This report tracks a search among 13 crystals of space group C2/m for a transverse speed of sound of 2.9 km/s within 0.1 km/s, using PET-OMat-S in UPET, one candidate per run. Earlier calculations have already provided the mean nearest-neighbour distance of every candidate:

<table>
<tr><th>candidate</th><th>mean nearest-neighbour distance (Å)</th></tr>
<tr><td>Na4PdPtAs4</td><td>2.74</td></tr>
<tr><td>NaLiPd6</td><td>2.73</td></tr>
<tr><td>CoNiCu</td><td>2.44</td></tr>
<tr><td>CoNi2IrSi8</td><td>2.34</td></tr>
<tr><td>Sr2MnTeO6</td><td>2.09</td></tr>
<tr><td>Hf2TiNbO8</td><td>2.04</td></tr>
<tr><td>Mo3Si4Ge2</td><td>2.61</td></tr>
<tr><td>In2NiAg</td><td>2.69</td></tr>
<tr><td>TiAl6Ni</td><td>2.66</td></tr>
<tr><td>FeCo2Pt3</td><td>2.66</td></tr>
<tr><td>CsLiAu2S2</td><td>2.55</td></tr>
<tr><td>YSc2AlN4</td><td>2.20</td></tr>
<tr><td>Li4NiPdAs4</td><td>2.55</td></tr>
</table>

The choice is guided by earlier results for crystals of space group C2/m: there, a larger mean nearest-neighbour distance mostly means a lower transverse speed of sound. The first candidate is In2NiAg, with a transverse speed of sound of 1.8 km/s. This is too low, so next is a crystal with a smaller mean nearest-neighbour distance: CoNiCu, with 2.44 Å. It gives 2.9 km/s. This crystal is therefore the one looked for. Search complete after two runs.